We want the biaxial strain in the (010) plane at which YGa9In2N12 (P1) has a strain normal to the plane of −0.89 %. A tolerance of 0.20 % is allowed. The runs use MACE-MPA-0 in MACE. Runs are possible only at -3, -1.5, +1.5 and +3 %.

At +3 %, the first run gives −1.86 %. The current result is too low. We know that a crystal that is stretched in a plane usually gets thinner across it. So we move to −1.5 %. The result there is 1.10 %. The linear estimate from the last two runs is about +1.5 %. We take +1.5 %, the closest available setting. The result is −0.98 %. This is within the tolerance. The search ends after three runs.